Among 12 crystals of four elements, the one with a band gap of 2.08 eV, within 0.20 eV, is sought. The band gap is calculated for one candidate at a time, with LDA in SIESTA 5.4.2.

The mean atomic mass is already known for each candidate. It is listed below.

| candidate | structure | mean atomic mass (u) |
|---|---|---|
| LiMgBO3 | C2/c | 15.01 |
| Ni2PdPtGe4 | Pm | 88.68 |
| AlGaIn4N6 | Cm | 53.34 |
| MgGe2SnO4 | I4mm | 44.03 |
| HfSi2GeO8 | P3m1 | 36.27 |
| AlGaAsN | P3m1 | 46.41 |
| Mg6Te3SeS2 | P-62m | 55.98 |
| Ti2Nb2MoC5 | R-3m | 43.76 |
| Ba3SrBiSb | Imm2 | 138.39 |
| Li5InTeN2 | P4/mmm | 33.90 |
| Sc2ZnSiO6 | I4/m | 27.94 |
| Co2Ni2PtSi10 | R3m | 47.41 |

Earlier results are available for crystals of four elements. They show that those with a higher mean atomic mass mostly have a smaller band gap, and the candidates are chosen accordingly. For Mg6Te3SeS2, taken first, a band gap of 0.97 eV is found. This is too low. So a crystal with a lower mean atomic mass is taken next: Li5InTeN2, with 33.90 u. It gives 0.45 eV. The rule of thumb fails for Li5InTeN2. Its result lies further from the target. The mean atomic mass alone is not enough. The search proceeds. Because the result is too low, we move to a lower mean atomic mass and choose LiMgBO3 (15.01 u). Its result is 4.90 eV. From a straight line through the last two results, about 26.98 u is expected for the mean atomic mass. Sc2ZnSiO6 is nearest among those left, with 27.94 u. It gives 2.06 eV. The crystal sought has therefore been found.